Finding a chosen formation energy among crystals that contain selenium

The aim is to find, among 12 crystals that contain selenium, a crystal whose formation energy is −0.23 eV/atom, to within 0.02 eV/atom. Candidates are calculated one after the other using PET-OMat-S+D3(BJ) in UPET. Each candidate's mean atomic mass is already available, as listed here.

| candidate | mean atomic mass (u) |
|---|---|
| Al2SeS (P3m1) | 41 |
| BeCd5SeS5 (Cm) | 68 |
| As2Te2Se (C2/m) | 97 |
| MoTeSe (Cm) | 101 |
| Cd4Te3Se (P-43m) | 114 |
| GeSnSb4Se8 (Cm) | 94 |
| Al6Se5S (Cm) | 49 |
| Ga5CuSe8 (P-42m) | 75 |
| Bi3SbTe5Se (Pm) | 147 |
| BiSb3Te4Se2 (Cm) | 124 |
| Sn3Se2S4 (P-1) | 71 |
| NbSeSBr2 (P-1) | 73 |

The choice here is guided by earlier results for crystals that contain selenium, where a higher mean atomic mass has mostly come with a higher formation energy. The search starts with NbSeSBr2, which gives −0.98 eV/atom. The value falls short, so the search turns to Bi3SbTe5Se, whose mean atomic mass is higher at 147 u. Its result is −0.21 eV/atom. So this is the crystal in question, and the search stops after two runs.